Among 12 single layers that contain sulfur, we want one whose electron affinity comes to 5.13 eV, within 0.06 eV. Calculations run one candidate at a time with r2SCAN in GPAW 26.7.0. The crystal structures used here had been relaxed beforehand with PBE.

We already have the band gap for all candidates from earlier calculations. Here they are:

```
candidate	band gap (eV)
MnBi2S4	1.2
GaInS2	2.3
HfSnS4	0.7
Ge2Sb2S5	0.8
Sb2Te2S	0.9
Hf2TiSe2S4	0.6
ZrHf2S6	1.6
Sn2Se3S	1.1
SnS2	1.9
Zr2Hf2Se3S5	1.1
TiS2	0.3
ZrPtS4	1.0
```

Past results for single layers that contain sulfur point the way: a larger band gap has mostly come with a smaller electron affinity, and the choice follows from that.

Our first calculation is for Zr2Hf2Se3S5 and gives 5.22 eV.

Being too high, this points towards a larger band gap. The candidate ZrHf2S6, with a band gap of 1.6 eV, gives 5.16 eV.

So this is the one, and no further candidates need checking.